I used MACE-MPA-0 in MACE to find which of 10 crystals of space group P4mm reaches a shear modulus of 51 GPa. The tolerance was 2 GPa, and each run covered one candidate. From earlier calculations we have the volume per atom for each candidate:

| candidate | volume per atom (Å³) |
|---|---|
| NaLiFe2Sb2 | 20.49 |
| Zr2ZnPt | 18.74 |
| Mn2Pt3Ir3B2 | 14.02 |
| Li2Fe2AsP | 13.92 |
| MnFe7Ni5Pt | 11.79 |
| NaLiFe2P2 | 15.14 |
| NaLiFe2As2 | 15.79 |
| Mn2Ni3Pd3N2 | 12.38 |
| Ba2ZrHfN4 | 18.56 |
| Nb5Co11 | 12.81 |

Earlier results tell us something about crystals of space group P4mm. When the volume per atom is larger, the shear modulus is mostly lower. I relied on that. I started with Ba2ZrHfN4, which gives 37 GPa. The result is below the target. I moved to a crystal with a smaller volume per atom, NaLiFe2As2 with 15.79 Å³. It comes out at 34 GPa. With NaLiFe2As2, the rule of thumb failed. Other factors besides volume per atom matter here. To bring the value up I go to a smaller volume per atom: Li2Fe2AsP at 13.92 Å³ gives 40 GPa. Too low, so I picked Mn2Ni3Pd3N2, whose volume per atom is smaller at 12.38 Å³. Its result is 52 GPa. So this is the crystal that meets 51 GPa.